We search among 14 crystals of two elements for one with a volume per atom of 13.9 Å³ within 0.9 Å³, computing one candidate after the other with BLYP+D4 in the unnamed code. The mean atomic mass is known beforehand for every candidate, as the table shows.

| candidate | structure | mean atomic mass (u) |
|---|---|---|
| PbTe | CsCl type | 167.4 |
| CuPt | R-3m | 129.3 |
| MoSi2 | P6_222 | 50.7 |
| TaC | rock salt | 96.5 |
| LaBi | rock salt | 173.9 |
| InTe | rock salt | 121.2 |
| SnSe | rock salt | 98.8 |
| InP | rock salt | 72.9 |
| MoS2 | R3m | 53.4 |
| HgTe | zinc blende | 164.1 |
| NbP | I4_1md | 61.9 |
| SnTe | rock salt | 123.2 |
| CdS | wurtzite | 72.2 |
| LaSe | rock salt | 108.9 |

For crystals of two elements, earlier results link a higher mean atomic mass mostly to a larger volume per atom. We pick candidates with this in mind. First we compute SnTe and find a volume per atom of 32.6 Å³. The result exceeds the target. Next comes MoS2, whose mean atomic mass is lower at 53.4 u, and it yields 17.6 Å³. We need a lower mean atomic mass and take MoSi2, with 50.7 u. It returns 13.3 Å³. The result satisfies the target 13.9 Å³, so the search ends here. It takes three runs.